## Adjusting biaxial strain in its plane to set the minimum direct gap of SnSe (single layer)

The question is at which biaxial strain in its plane the minimum direct gap of SnSe (single layer) equals 1.506 eV, to within 0.020 eV. It is answered by HSE06@PBE calculations carried out in GPAW 26.7.0. Structural relaxation was performed separately, with PBE. Runs are available only at the following settings: 0, +1.2, +2.4 and +4.8 %.

Run 1, at 0 %: 1.333 eV.

First run: boundary setting, value too low. Consequently only one direction is open. The next run, with +2.4 %, returns 1.504 eV.

The tolerance is met. No further runs are made.